Objective: find the strain along [010] under uniaxial stress at which the volume per atom of Zr3Hf5N8 (Cm) reaches 11.434 Å³ within 0.007 Å³. Each run is a PET-OMAD-S calculation in UPET. Runs are available only at the following settings: -3, -2, -1 and 0 %.

The first run is made at −3 % and gives 11.382 Å³. As stretching a crystal usually gives it more volume, a value that is too low indicates on which side to continue. The next run uses −2 % and yields 11.430 Å³. The tolerance is met. No further runs are made.